Which of 12 films with (010) faces that contain ruthenium has a surface energy of 2.157 J/m², within 0.050 J/m²? The surface energy is calculated with SevenNet-l3i5 in SevenNet 0.13.0, one candidate at a time. The table gives the mean nearest-neighbour distance of the candidates, known from earlier calculations.

| candidate | crystal structure | film | mean nearest-neighbour distance (Å) |
|---|---|---|---|
| AlRu3(010) | Immm | 4.3 Å | 2.531 |
| NbRuO4(010) | Cmmm | 9.9 Å | 2.003 |
| RuWO4(010) | Cmmm | 10.3 Å | 1.978 |
| RuGeO4(010) | Cmmm | 9.5 Å | 1.913 |
| RhRu3(010) | Pmmn | 4.3 Å | 2.579 |
| NiPtRu2(010) | C2/m | 5.4 Å | 2.496 |
| NiRuGe2(010) | Pmn2_1 | 17.0 Å | 2.417 |
| Co5NiRu(010) | Cm | 5.1 Å | 2.315 |
| NiRuSiGe(010) | Pmn2_1 | 11.0 Å | 2.367 |
| Al6CoNi3Ru2(010) | Cmmm | 12.5 Å | 2.480 |
| Ir3RuO8(010) | Cmmm | 9.5 Å | 1.964 |
| Ru2AsP(010) | Pmc2_1 | 13.0 Å | 2.310 |

Among films with (010) faces that contain ruthenium, a larger mean nearest-neighbour distance has mostly gone with a higher surface energy in earlier results, and the search uses this as a guide.

First comes NiRuGe2(010). Its surface energy is 1.638 J/m². This is too low, so the next candidate has a larger mean nearest-neighbour distance: RhRu3(010), at 2.579 Å. It gives 2.115 J/m². The result lies within the tolerance, so this crystal is the one sought. The search took two runs.